At what biaxial strain in the (001) plane does SnPbSeS (Pmm2) reach a mean nearest-neighbour distance of 2.843 Å, within 0.002 Å? To find out, I run calculations with optB86b-vdW in VASP 6.6.1. Runs are possible only at the following settings: -2.25, -1.5, -0.75 and 0 %.

The first run, at −0.75 %, gives 2.872 Å. The value so far is too high. Since stretching a crystal usually moves its atoms apart, the next run moves to −2.25 %, which gives 2.843 Å. With this result inside the tolerance, the search is complete after two runs.